At which strain along [001] under uniaxial stress does the mean nearest-neighbour distance of SiO2 (Fd-3m) reach 1.6134 Å, within 0.0005 Å? I answer this with Vashishta calculations in LAMMPS. I could only run the calculations at -2.4, -1.2, 0, +1.2 and +2.4 %.

At -1.2 %, the first result is 1.6110 Å. So far the result is too low, and stretching a crystal usually moves its atoms apart. I therefore tried +1.2 % next and got 1.6159 Å. Drawing a straight line through the last two results, I expect the target at about 0.0 %. At 0 %, the nearest setting, I get 1.6136 Å. This is within the tolerance, so I stopped after three runs.